Determination of the strain along [0001] under uniaxial stress at which SiSn3 (P3m1) attains a specified volume per atom

The question considered is which strain along [0001] under uniaxial stress brings the volume per atom of SiSn3 (P3m1) to 30.15 Å³, with a tolerance of 0.02 Å³. It is answered by PBEsol calculations in GPAW 26.7.0. Results exist for the settings -2.25, -1.5, -0.75 and 0 % only. Intermediate settings were not computed.

The first run, at 0 %, gives 30.57 Å³. As stretching a crystal usually gives it more volume, and the value obtained so far was too high, the search continued with -0.75 %. The result was 30.43 Å³. On a straight line through the last two results, the target lies at approximately -2.25 %. At -2.25 %, the closest available setting, the value is 30.16 Å³. This is within the tolerance, and the search ends here.